The following runs, performed with PET-OMAD-S in UPET, seek the strain along [0001] under uniaxial stress that brings the density of NbN (NiAs type) to 8.54 g/cm³, with a tolerance of 0.01 g/cm³. Calculations are available only at the following settings: -1, 0, +1 and +2 %.

A first calculation at 0 % returns 8.49 g/cm³.

So far the result is too low. It is known that stretching a crystal usually lowers its density. The search therefore moves to −1 %, which yields 8.54 g/cm³. This is close enough to the target of 8.54 g/cm³ to satisfy the tolerance. The search therefore ends, having required two runs.